For Co2CuAg (P2/m), the Fermi velocity should reach 2.89 ×10⁵ m/s, give or take 0.01 ×10⁵ m/s. The setting varied is the biaxial strain in the (001) plane, and each run uses PBEsol in FLEUR. Runs are available only at the following settings: 0, +0.75, +1.5 and +2.25 %.

The first run, at 0 %, gives 2.99 ×10⁵ m/s.

A first run at the edge of the range gave too high a value. There is nothing further out to try, so the search moves inward to +1.5 %, which yields 2.92 ×10⁵ m/s.

From a straight line through the two latest results, the target should be reached at roughly +2.14 %. At +2.25 %, the nearest setting available, the result is 2.89 ×10⁵ m/s.

The result lies within the tolerance, and the search is finished.